For NaLiS2 (P6_3/mmc), I determine with PET-OMAD-S calculations in UPET 0.3.1 the biaxial strain in the (0001) plane at which the in-plane stress comes to 1.37 GPa within 0.20 GPa. The settings available to me were -3, -1.5, +1.5 and +3 %, and I have no results in between.

I start at +1.5 % and obtain 1.02 GPa.

At this point my result was too low. It is known that more stretching needs more tensile stress, so the next setting I chose was +3 %, and it yielded 1.93 GPa.

No setting met the target. The target of 1.37 GPa lies between the results for +1.5 % and +3 %, which are neighbouring settings, but neither result is within the tolerance. The closest is +1.5 %, with 1.02 GPa. A linear interpolation between the two suggests the target would be reached at about +2.1 %.